# Adjusting the biaxial strain in the (0001) plane to set the band gap of LaGaO3 (R-3c)

Using rev-vdW-DF2 in CP2K 2026.2, we look for the biaxial strain in the (0001) plane at which the band gap of LaGaO3 (R-3c) equals 3.899 eV to within 0.030 eV. All structures used here were first relaxed with PBEsol. The choice is limited to -1.5, -0.75, 0, +0.75 and +1.5 %. Runs at other settings are not possible.

We start at +0.75 % and obtain 3.474 eV. The value is below the target. With only one point we cannot tell the direction, so we try +1.5 % next and get 3.336 eV.

Drawing a straight line through the last two results, we expect the target at about −1.56 %. The nearest setting we can use is −1.5 %, and it gives 3.879 eV. This is within the tolerance, so the search ends here.